For ZnTe (wurtzite), which thickness of a film with (10-10) faces gives a minimum direct gap of 2.96 eV? A result within 0.03 eV counts. We find out with HSE06@PBE in GPAW 26.7.0. We did not relax the structures with the same method. That step was done with PBE. Pick from 3.8, 7.5, 11.3 and 15.1 Å. Those are the only settings we can run.

The first run, at 15.1 Å, gives 2.29 eV. Since the first setting was at the end of the list and gave a value that is too low, the remaining settings all lie on one side. We take 7.5 Å. The result is 2.54 eV. The value moved toward the target, but not all the way. The next setting is 3.8 Å, further on. There we get 2.95 eV. That falls within the tolerance. We are done after three runs.